### Setting biaxial strain in the (0001) plane to reach a given volume per atom in KNbO3 (R3m)

Search over biaxial strain in the (0001) plane for KNbO3 (R3m). Goal: volume per atom = 13.19 Å³ within 0.04 Å³. Runs: PBEsol, VASP. Runs are available only at -2, -1, 0, +1 and +2 %.

First run at -2 % gives 12.49 Å³. The result is too low, and stretching a crystal usually gives it more volume. That points to -1 %, which was run next and gives 12.66 Å³. Estimate by straight line: +2.1 %. Next run at +2 %: 13.21 Å³. Result 13.21 Å³ at +2 %, within tolerance. Search ends.